This search finds the biaxial strain in the (001) plane that gives CuBC4N4 (P-43m) a volume per atom of 15.613 Å³, within 0.005 Å³. Each run is a PET-MAD-S 1.6 calculation in UPET 0.3.1. No setting other than -2.4, -1.6, -0.8 and 0 % can be run.

Starting at 0 %, the value is 15.632 Å³. So far the result is too high. Because stretching a crystal usually gives it more volume, the search moves to -1.6 %. The result there is 15.582 Å³. Drawing a straight line through the last two points puts the target near -0.61 %. At -0.8 %, the nearest available setting, the value is 15.615 Å³. The result lies close enough to 15.613 Å³, within the tolerance, and the search is complete.